# Matching a desired Young's modulus within crystals of space group R-3m

To find which of 10 crystals of space group R-3m has a Young's modulus of 29 GPa within 5 GPa, calculations with SevenNet-l3i5 in SevenNet 0.13.0 were carried out candidate by candidate.

Earlier calculations have provided the mean nearest-neighbour distance for each candidate. These values are given below.

<table>
<tr><th>candidate</th><th>mean nearest-neighbour distance (Å)</th></tr>
<tr><td>Cs2Pb3Bi</td><td>3.649</td></tr>
<tr><td>InCu2N</td><td>2.272</td></tr>
<tr><td>LiDy4Cd2Fe</td><td>2.904</td></tr>
<tr><td>HfTi4N5</td><td>2.149</td></tr>
<tr><td>Li4Cd2SnPb</td><td>2.900</td></tr>
<tr><td>Mn2ZnNi4Si</td><td>2.420</td></tr>
<tr><td>GeSnS2</td><td>2.799</td></tr>
<tr><td>Mn2CdNi4Si</td><td>2.419</td></tr>
<tr><td>Ni3Au</td><td>2.524</td></tr>
<tr><td>Pd3Bi2Te2</td><td>2.788</td></tr>
</table>

The selection was guided by earlier results for crystals of space group R-3m, in which a larger mean nearest-neighbour distance is mostly accompanied by a lower Young's modulus.

1. The first candidate is Ni3Au, whose Young's modulus was calculated as 148 GPa.
2. The target having been exceeded, LiDy4Cd2Fe was chosen for its larger mean nearest-neighbour distance of 2.904 Å. Its calculation gave 30 GPa.

This crystal was therefore identified as the one sought, after two runs.